For NiPd5Ge3 (Amm2), which biaxial strain in the (001) plane gives a volume per atom of 14.32 Å³ within 0.01 Å³? Calculations with TPSS in VASP 6.6.1 decide. The admissible settings are -2.4, -1.6, -0.8 and 0 %, and no others.

The first run is at 0 % and gives 14.48 Å³. Result so far: too high. Known relation: stretching a crystal usually gives it more volume. Next setting accordingly: −1.6 %. Value: 14.32 Å³. This is within the tolerance, and the search ends.